This section searches 11 crystals of space group Cmmm for one with a formation energy of -1.00 eV/atom, to within 0.10 eV/atom. Candidates are calculated one at a time with MACE-MPA-0 in MACE.

The mean nearest-neighbour distance of each candidate, known from earlier calculations, is listed in the table below.

| candidate | mean nearest-neighbour distance (Å) |
|---|---|
| SrCu2O3 | 2.0338 |
| ScNbO4 | 2.0269 |
| Li2Ta | 2.6682 |
| TaWGe4 | 2.7498 |
| Fe3Pd | 2.6212 |
| Ti2Mo2CN | 2.0661 |
| SiPb3O8 | 1.9676 |
| Hf3TiC4 | 2.2773 |
| Mg3ZnO4 | 2.1233 |
| WSiGe | 2.6309 |
| Fe5NiPt2 | 2.6155 |

The choice was guided by a trend seen in earlier results for crystals of space group Cmmm, namely that a larger mean nearest-neighbour distance mostly comes with a higher formation energy.

For Fe3Pd, the first candidate, the formation energy is 0.08 eV/atom. Since the result lies above the target, the next candidate should have a smaller mean nearest-neighbour distance. This is Hf3TiC4, with 2.2773 Å, and its calculation gives -0.96 eV/atom. Since this lies within the tolerance, the crystal in question is the one sought, and the search stops after two runs.